The aim here is a bulk modulus of 195.7 GPa for YB2 (P6/mmm), to within 2.0 GPa, by adjusting the pressure. Each trial is a calculation with PET-OMAD-S in UPET. Only the following settings can be computed: 0, 4, 8 and 12 GPa.

At 4 GPa, the starting point, the result is 168.5 GPa. Since the result lies below the target and one run says nothing about the trend, a second run follows at 0 GPa. The result is 153.9 GPa. Following a straight line through the latest two runs leads to roughly 11.5 GPa. At 12 GPa, the closest setting, the value is 195.4 GPa. The target of 195.7 GPa has now been reached closely enough, and the search finishes after three runs.